The target is a density of 3.251 g/cm³ for Al4InAs2P3 (R3m), with a tolerance of 0.006 g/cm³. Runs with PBE in VASP are made at different values of the biaxial strain in the (0001) plane until it is met. No settings other than 0, +0.8, +1.6 and +2.4 % can be run.

The initial run is made at 0 % and gives 3.366 g/cm³. The value so far is too high. It is known that stretching a crystal usually lowers its density. The next run therefore uses +1.6 %, which gives 3.287 g/cm³. A linear estimate from the last two results points to about +2.33 %. The closest setting that can be used is +2.4 %. It yields 3.248 g/cm³. This meets the target of 3.251 g/cm³ within the tolerance. Three runs were needed in total.